Of 11 crystals that contain indium, the aim was to identify one with a mean nearest-neighbour distance of 3.081 Å, to within 0.050 Å. The mean nearest-neighbour distance was obtained with PBEsol in GPAW, candidate by candidate.

The following table lists the known mean atomic mass of each candidate.

| candidate | structure | mean atomic mass (u) |
|---|---|---|
| AlIn3Sb2As2 | C2 | 95.60 |
| MgIn3 | Cu3Au type | 92.19 |
| GaInAsP | R3m | 72.61 |
| ScInSi2O7 | C2/c | 29.81 |
| AlIn3 | Cu3Au type | 92.86 |
| Al2GaInSb4 | Cm | 90.69 |
| InAuS2 | I-42d | 93.98 |
| In3Sb2P | Imm2 | 103.16 |
| YInCu2O4 | P-3m1 | 49.35 |
| InPb | C2/m | 161.01 |
| In2TeS2 | I4/mmm | 84.27 |

Previous results for crystals that contain indium indicated that the mean atomic mass and the mean nearest-neighbour distance mostly rose together, with a higher mean atomic mass usually meaning a larger mean nearest-neighbour distance. This informed the selection. Starting with InPb, the mean nearest-neighbour distance was found to be 3.279 Å. To bring the value down, the search moved to a lower mean atomic mass: AlIn3Sb2As2, with 95.60 u, gave 2.585 Å. As the result lay below the target, In3Sb2P was taken next for its higher mean atomic mass of 103.16 u, and it gave 2.636 Å. The search ended without a match. Based on the results and the rule that guided the search, the wanted crystal should have had a mean atomic mass between 103.16 u and 161.01 u, but none of the untried candidates fell in that range. The closest result was that of InPb, at 3.279 Å.